**Screening crystals of space group P-3m1 that contain oxygen by band gap**

Among 8 crystals of space group P-3m1 that contain oxygen, we look for one with a band gap of 1.76 eV, to within 0.10 eV. Each candidate is calculated in turn with optB86b-vdW, using VASP. The geometry of each crystal comes from an earlier relaxation with PBEsol.

The table below lists the known mean atomic mass of each candidate.

| candidate | mean atomic mass (u) |
|---|---|
| Ce2ZrO6 | 52 |
| Mg2GeO4 | 26 |
| Mg2SnO4 | 33 |
| Mg2SiO4 | 20 |
| Ce2HfO6 | 62 |
| Mg2TiO4 | 23 |
| Ce2TiO6 | 47 |
| AlGaCu2O4 | 36 |

For crystals of space group P-3m1 that contain oxygen, earlier results suggest that where the mean atomic mass is higher, the band gap is mostly smaller. That points us toward the next candidate. We start with Mg2TiO4, which gives 4.44 eV. Since the value is too high, we pick a candidate with a higher mean atomic mass. That is Ce2ZrO6, at 52 u, which yields 1.79 eV. With this crystal the target of 1.76 eV is met, and the search ends after two runs.